## Finding the strain along [11-20] under uniaxial stress that gives Li (hcp) a wanted transverse strain

The question is which strain along [11-20] under uniaxial stress gives Li (hcp) a transverse strain of -0.345 %, allowing a deviation of 0.040 %. I answer it with UPET, at the PET-MAD-S 1.6 level. I can only run calculations at the following settings: -2, -1, +1 and +2 %.

The first run, at -1 %, gives 0.396 %.
Because a crystal that is stretched in one direction usually shrinks across it, a value that is too high tells me which side to search. I choose +1 % and obtain -0.256 %.
The last step went the right way but not far enough, so I go on to +2 %. It gives -0.471 %.
The target of -0.345 % lies between the results for +1 % and +2 %, which are neighbouring settings, but neither result is within the tolerance. The closest is +1 %, with -0.256 %. A straight line between the two results reaches the target at about +1.4 %.